Screening of crystals with the antifluorite structure for a prescribed maximum zone-centre phonon frequency without LO shift

Among 9 crystals with the antifluorite structure, one with a maximum zone-centre phonon frequency without LO shift of 163.03 cm⁻¹ within 10.00 cm⁻¹ is searched for. Each candidate is calculated in turn with r2SCAN using VASP. Earlier calculations give the following values of volume per atom for the candidates.

| candidate | volume per atom (Å³) |
|---|---|
| Be2C | 6.76 |
| Li2O | 7.93 |
| Mg2C | 13.23 |
| Ba2Si | 43.19 |
| Ga2Pd | 17.30 |
| Mg2Pd | 20.46 |
| Al2Pt | 17.12 |
| Ca2C | 20.56 |
| Pd2Si | 15.36 |

In choosing among the candidates, use is made of the observation that, for crystals with the antifluorite structure, a larger volume per atom mostly goes with a lower maximum zone-centre phonon frequency without LO shift. The first candidate is Al2Pt, with a maximum zone-centre phonon frequency without LO shift of 298.39 cm⁻¹. This is too high, so a crystal with a larger volume per atom is taken next: Mg2Pd, with 20.46 Å³. It gives 261.18 cm⁻¹. The result is too high. Ca2C, whose volume per atom is larger at 20.56 Å³, follows and gives 269.62 cm⁻¹. The value for Ca2C departs from the target despite the rule of thumb, indicating that the volume per atom is not decisive by itself. The search proceeds. Since the value is too high, Ba2Si is calculated next for its larger volume per atom of 43.19 Å³. The result is 164.74 cm⁻¹. The search among the crystals ends here, since this one fulfils the condition.